## Search among crystals that contain mercury for a set bulk modulus

This entry records a search among 11 crystals that contain mercury for one with a bulk modulus of 53.0 GPa, within 0.6 GPa. Candidates are calculated one after another with Stillinger-Weber, using LAMMPS.

Previously calculated values of the volume per atom are as follows for each candidate.

| candidate | volume per atom (Å³) |
|---|---|
| Hg3TeS2 (P3m1) | 27.59 |
| ZnCd3HgTe5 (Cm) | 32.72 |
| Cd4HgS5 (Imm2) | 24.89 |
| Zn2Cd9HgS12 (Cm) | 23.97 |
| Hg5TeSeS3 (Imm2) | 27.22 |
| Cd3Hg3Te3SeS2 (Cm) | 29.71 |
| HgTe (P6_422) | 31.34 |
| Cd4Hg2TeSe5 (P3m1) | 28.71 |
| Cd5HgSe6 (P31m) | 27.76 |
| Cd2Hg3Se2S3 (R3m) | 26.16 |
| Hg6Te4SeS (C222) | 31.18 |

Among crystals that contain mercury, a larger volume per atom has mostly gone with a lower bulk modulus in earlier results. The search uses this to pick the next candidate.

ZnCd3HgTe5 is tried first and gives 44.5 GPa.

As the result is too low, the search moves to a smaller volume per atom, choosing Cd4Hg2TeSe5 (28.71 Å³). This gives 50.0 GPa.

A straight line through the last two results puts the target at a volume per atom of about 26.52 Å³. Of the candidates left, Cd2Hg3Se2S3 comes nearest (26.16 Å³), and it gives 59.0 GPa.

A linear estimate from the last two results points to a volume per atom of roughly 27.86 Å³. The closest remaining candidate is Cd5HgSe6, at 27.76 Å³, which gives 53.2 GPa.

With this result the crystal sought has been found, and the search ends.